We're looking through 11 films that contain selenium for a work function of 4.795 eV, with a tolerance of 0.030 eV. The work function of each candidate is calculated with PBE in VASP as we go.

So we start from what earlier calculations give for the mean nearest-neighbour distance of each candidate:

<table>
<tr><th>candidate</th><th>crystal structure</th><th>film</th><th>mean nearest-neighbour distance (Å)</th></tr>
<tr><td>Nb2Se3(010)</td><td>P2_1/m</td><td>3.4 Å</td><td>2.524</td></tr>
<tr><td>V3Mn3Se2O10(100)</td><td>–</td><td>10 Å, Se at the surface</td><td>1.942</td></tr>
<tr><td>CoPtSeO(11-20)</td><td>R3m</td><td>4.7 Å</td><td>2.020</td></tr>
<tr><td>Fe3Sb3Se4O8(110)</td><td>–</td><td>7 Å, Se at the surface</td><td>2.053</td></tr>
<tr><td>Pb3Se2S(001)</td><td>Immm</td><td>6.5 Å</td><td>2.975</td></tr>
<tr><td>TaPbSe2(11-20)</td><td>P-6m2</td><td>3.5 Å</td><td>2.677</td></tr>
<tr><td>Sn3TeSe2(11-20)</td><td>P-3m1</td><td>6.5 Å</td><td>2.945</td></tr>
<tr><td>MnNiTeSe(11-20)</td><td>P3m1</td><td>5.8 Å</td><td>2.437</td></tr>
<tr><td>RuTeSe(100)</td><td>Pmn2_1</td><td>7.9 Å</td><td>2.459</td></tr>
<tr><td>Ni2SeS(11-20)</td><td>P-6m2</td><td>5.4 Å</td><td>2.285</td></tr>
<tr><td>Mg3SeO2(11-20)</td><td>P-3m1</td><td>9.9 Å</td><td>2.124</td></tr>
</table>

Going by earlier results for films that contain selenium, those whose mean nearest-neighbour distance is larger mostly have a work function that is smaller. That steers the next pick.

We start with TaPbSe2(11-20), whose work function comes out as 4.448 eV. The result lies below the target. The next candidate therefore has a smaller mean nearest-neighbour distance, namely MnNiTeSe(11-20) at 2.437 Å, and gives 4.930 eV. A straight line through the last two results puts the target at a mean nearest-neighbour distance of about 2.504 Å. Of the candidates left, Nb2Se3(010) is nearest, at 2.524 Å, and gives 4.641 eV. From a straight line through the last two results, we'd want a mean nearest-neighbour distance around 2.478 Å. That points to RuTeSe(100) (2.459 Å), with a result of 4.795 eV. This is the crystal that meets 4.795 eV, and we stop.